# Adjusting strain along [0001] under uniaxial stress to reach a target density in Cr3Mo3Si2 (R32)

The aim is to find the strain along [0001] under uniaxial stress that brings the density of Cr3Mo3Si2 (R32) to 7.93 g/cm³, to within 0.01 g/cm³. Each run is a calculation with r2SCAN in VASP. Calculations are available only at -3, -1.5, 0, +1.5 and +3 %.

Starting at 0 %, the result is 7.99 g/cm³.

The value found up to this point is too high. Stretching a crystal usually lowers its density, so the search moves to +1.5 %, where the result is 7.93 g/cm³. Since the value is now within the tolerance, no further runs are needed. The search took two runs in all.